### Biaxial strain in the (001) plane as a means to set the mean nearest-neighbour distance of AlGa2Sb3 (I-4m2)

MACE-MPA-0 calculations with MACE 0.3.16 locate the biaxial strain in the (001) plane giving AlGa2Sb3 (I-4m2) a mean nearest-neighbour distance of 2.6621 Å (tolerance 0.0010 Å). Calculations are available only at -3, -2, -1 and 0 %.

Starting at 0 % gives 2.6831 Å. The current value is too high, and stretching a crystal usually moves its atoms apart. The search therefore moves to −1 %, with 2.6760 Å. Linear estimation puts the target at about −3.0 %. The nearest setting available is −3 %, giving 2.6621 Å. The target is reached at −3 %, with 2.6621 Å.